Among 9 crystals of four elements, which one has a volume per atom of 30.6 Å³, within 0.3 Å³? We calculate the volume per atom one candidate at a time with SCAN in VASP. Here is the mean atomic mass for each candidate, known before we start:

| candidate | structure | mean atomic mass (u) |
|---|---|---|
| ZrTiSn2O6 | P4mm | 47.3 |
| ZnCdSn2O6 | Cm | 51.1 |
| AlBAsN | R3m | 31.7 |
| V2W2Si5Ge3 | Pm | 69.0 |
| SnPbTeSe | P4/mmm | 133.1 |
| BaTi2PbO6 | Amm2 | 53.6 |
| Sc5HfFeSb2 | Amm2 | 78.1 |
| KLaTa2O6 | Fm-3m | 63.6 |
| YAl3In4N8 | Cm | 46.3 |

So, going by earlier results for crystals of four elements, a higher mean atomic mass mostly means a larger volume per atom, and that is how the candidate is chosen. Beginning with ZrTiSn2O6, we get a volume per atom of 13.5 Å³. We're below the target, so we pick Sc5HfFeSb2, whose mean atomic mass of 78.1 u is higher. That gives 21.3 Å³. Since that is too low, SnPbTeSe, with a higher mean atomic mass of 133.1 u, is next. Result: 30.8 Å³. This is the one we wanted, and the search ends after three runs.